At which pressure does the lattice parameter c of CdCoB2 (Amm2) come to 10.361 Å, to within 0.010 Å? This question is addressed through PET-MAD-S 1.6 calculations carried out in UPET 0.3.1. Runs are possible at 0, 2.5, 5 and 7.5 GPa and at no other settings.

The initial run was made at 0 GPa and produced 10.487 Å. The value obtained so far is too high. Since pressure usually shortens the lattice parameters, the next run was made at 2.5 GPa, which gives 10.408 Å. A straight line through the last two runs reaches the target at about 4.0 GPa. The nearest available setting is 5 GPa, which gave 10.333 Å. Although the target of 10.361 Å lies between the results of the neighbouring settings 2.5 GPa and 5 GPa, neither result is within the tolerance, and the search concludes here. The closest is 5 GPa, with 10.333 Å. A linear estimate between the two results puts the target near 4.1 GPa.